### Which of the crystals that contain titanium has the wanted longitudinal speed of sound

Calculations with PET-OMat-S in UPET 0.3.1 are used, one candidate at a time, to find which of 12 crystals that contain titanium reaches a longitudinal speed of sound of 6.7 km/s, allowing 0.1 km/s. The following table lists the candidates with the mean atomic mass of each, taken as known.

| candidate | structure | mean atomic mass (u) |
|---|---|---|
| TiNbS4 | P2_1/c | 45 |
| HfTi7Si8 | Pm | 46 |
| Ti2NbCo4Ag | P2/m | 67 |
| TiNb2N3 | P4/mmm | 46 |
| TiNiSi | half-Heusler | 45 |
| TiInN2 | P4/mmm | 48 |
| TiTaSi2 | Pmm2 | 71 |
| TiMnRhGe | F-43m | 70 |
| TiTaCo12W2 | Amm2 | 81 |
| LaEuTi2O6 | P4/mmm | 48 |
| Ti2CoRuSi8 | P2/m | 40 |
| TiCrCN | Pmmm | 31 |

Earlier results for crystals that contain titanium show that those with a higher mean atomic mass mostly have a lower longitudinal speed of sound, and this guides the choice of candidates. The calculation for HfTi7Si8, the first candidate, yields a longitudinal speed of sound of 7.3 km/s. Since the result lies above the target, the next candidate should have a higher mean atomic mass. The crystal TiInN2, with 48 u, gives 6.7 km/s. The value is close enough to the target of 6.7 km/s, so the search ends with this crystal.